Calculations with HSE06 in VASP are used to determine the pressure at which the band gap of ZnCdSnO4 (Pmc2_1) equals 2.33 eV, within a tolerance of 0.02 eV. Before the present calculations, all structures were relaxed with PBE. Only the settings 0, 4, 8 and 16 GPa can be used in the calculations.

We begin at 0 GPa and obtain 1.99 eV.
An extreme setting was tried first. Its result falls short of the target, which leaves settings on one side only. Next: 8 GPa, with 2.34 eV.
With this value the target of 2.33 eV is met within the tolerance, and the search is finished.
By interpolation, the setting giving exactly 2.33 eV is about 7.77 GPa.